# Sb (R-3m): mean nearest-neighbour distance controlled by biaxial strain in the (0001) plane

For Sb (R-3m), the biaxial strain in the (0001) plane is sought at which the mean nearest-neighbour distance equals 2.947 Å within 0.002 Å. All runs use PBE in CP2K 2026.2. Of all possible settings, only -1, 0, +1 and +2 % are covered by calculations.

The search begins at 0 %, with a result of 2.960 Å.

So far the result is too high, and stretching a crystal usually moves its atoms apart. The search therefore moves to -1 %, which gives 2.948 Å. That result meets the target of 2.947 Å within the tolerance, so no further runs are needed.